## Finding the strain along [0001] under uniaxial stress that gives GaAlAs2 (R3m) the wanted transverse strain

Question: which strain along [0001] under uniaxial stress brings the transverse strain of GaAlAs2 (R3m) to 0.174 %, within 0.030 %? We use PBEsol calculations in GPAW to find out. You can run the calculation at -1.5, -0.75, +0.75 and +1.5 %, but at no other setting.

First we calculate at +1.5 %. This gives −0.298 %. The current value is too low. Because a crystal that is stretched in one direction usually shrinks across it, the next setting is +0.75 %. This run gives −0.152 %. We draw a straight line through the last two results. It meets the target at about −0.92 %. We run at −0.75 %, the closest setting we have, and get 0.158 %. This lies within the tolerance. The search took three runs.